## Selection of a crystal with a given maximum zone-centre phonon frequency without LO shift from crystals that contain lead

For 12 crystals that contain lead, the maximum zone-centre phonon frequency without LO shift is computed one by one with r2SCAN using the unnamed code, until a value of 143.3 cm⁻¹ within 30.0 cm⁻¹ is found.

Earlier calculations have given the volume per atom for every candidate. These values are collected below.

| candidate | structure | volume per atom (Å³) |
|---|---|---|
| MoPb2O5 | C2/m | 17.49 |
| SrGe2PbO6 | P4/mmm | 11.17 |
| WPb2O5 | C2/m | 17.65 |
| Si4Ge5Pb | I-4m2 | 23.07 |
| Ge2SnPb | Pmm2 | 30.30 |
| NiPbC | half-Heusler | 15.48 |
| CsRbPb2Br6 | Pmn2_1 | 37.25 |
| Pb4Bi2O | I4/mmm | 29.45 |
| Pb6TeSe5 | P-6m2 | 37.15 |
| Pb3SeS2 | P-3m1 | 27.56 |
| MgCdPb2Sb4 | I-4 | 36.54 |
| BaTi2PbO6 | Pmm2 | 12.98 |

For crystals that contain lead, a lower maximum zone-centre phonon frequency without LO shift has mostly been found together with a larger volume per atom in earlier results, and candidates are chosen on this basis. A first calculation is made for MoPb2O5, giving 912.2 cm⁻¹. The value exceeds the target. Next, CsRbPb2Br6 is chosen for its larger volume per atom (37.25 Å³), and 149.7 cm⁻¹ is obtained. This is the crystal that was sought, and the search ends after two runs.